To determine the biaxial strain in the (0001) plane at which Al2O3 (R-3c) attains a minimum optical phonon frequency of 300.5 cm⁻¹, within 0.8 cm⁻¹, a series of PET-OMat-S calculations was carried out in UPET. Only the settings -3, -2, -1 and 0 % can be examined, as the runs are restricted to these values.

The first calculation, at 0 %, gives 293.6 cm⁻¹. With the first run placed at one end of the range of settings and its result too low, the remaining candidates all lay on one side, and the following run, at -2 %, gave 305.3 cm⁻¹.

Drawing a straight line through the last two points suggests a setting of about -1.2 %. The calculation at -1 %, the nearest possible value, gives 300.4 cm⁻¹. This is close enough to the target of 300.5 cm⁻¹, and the search ended after three runs.